**CuI (zinc blende): solving for the pressure at a given Poisson's ratio**

Target: a Poisson's ratio of 0.355 for CuI (zinc blende), give or take 0.001. The setting to find is the pressure. Calculations are done with PBEsol in VASP. The available settings are 0, 0.5, 1 and 2 GPa. There are no runs at any other setting.

We start at 0 GPa. That gives 0.348. We started at one end of the settings and landed too low. So the search continues on the only side left, with 1 GPa, giving 0.362. A straight line through the last two runs reaches the target at about 0.50 GPa. The nearest available setting is 0.5 GPa, which gives 0.355. That is close enough to 0.355, within the tolerance, so the search ends after three runs.